**Search among crystals that contain nitrogen for a set minimum direct gap**

The search covers 9 crystals that contain nitrogen, and ends when a candidate with a minimum direct gap of 1.001 eV, within 0.070 eV, is found. Each WC calculation is done in SIESTA. These calculations start from structures that had already been relaxed with r2SCAN. The table below gives the known mean atomic mass of every candidate.

| candidate | structure | mean atomic mass (u) |
|---|---|---|
| Sc2BN3 | P3m1 | 23.79 |
| Ga3InN4 | Cm | 47.50 |
| YScInN3 | C2/m | 48.45 |
| YScAlN3 | P3m1 | 33.81 |
| GaAlN2 | P3m1 | 31.18 |
| Al5InN6 | P2/m | 27.81 |
| Ge2SnN4 | P2_1/m | 45.71 |
| Y3Sc2InN6 | P-3m1 | 46.29 |
| YAlIn2N4 | I-4 | 50.19 |

For crystals that contain nitrogen, previous results suggest that the minimum direct gap is mostly smaller when the mean atomic mass is higher, and the candidates are chosen with this in mind. YScAlN3 is tried first and gives 1.419 eV. Too high, so Ge2SnN4 is chosen next for its higher mean atomic mass of 45.71 u. Its result is 1.148 eV. The result exceeds the target, so a crystal with a higher mean atomic mass is needed. Ga3InN4, with 47.50 u, gives 1.037 eV. This is the crystal that matches 1.001 eV, so the search finishes here.